The band gap is calculated with DD-RSH-CAM in VASP 6.6.1 for one candidate at a time, until one of 9 crystals that contain arsenic gives 1.28 eV within 0.02 eV. The crystal structures were relaxed with HSE06 before these calculations. Each candidate is listed below together with its known mean atomic mass.

```
candidate         mean atomic mass (u)
Mg2SiSnAs4 (I-4)                  61.9
CaSiAs2 (I-42d)                   54.5
Mg2SiGeAs4 (I-4)                  56.1
B8SbAsP6 (Amm2)                   29.3
AlInAs2 (P3m1)                    72.9
ZnSiAs2 (I-42d)                   60.8
SrSiAs2 (I-42d)                   66.4
CdSiAs2 (I-42d)                   72.6
ZnCdSi2As4 (I-4)                  66.7
```

In choosing among the candidates, use is made of the observation that, for crystals that contain arsenic, a higher mean atomic mass mostly goes with a smaller band gap. The search starts with ZnSiAs2, for which 1.73 eV is obtained. Since the value is too high, AlInAs2 is calculated next for its higher mean atomic mass of 72.9 u. The result is 1.27 eV. This matches 1.28 eV within the tolerance, so the search is concluded with this crystal.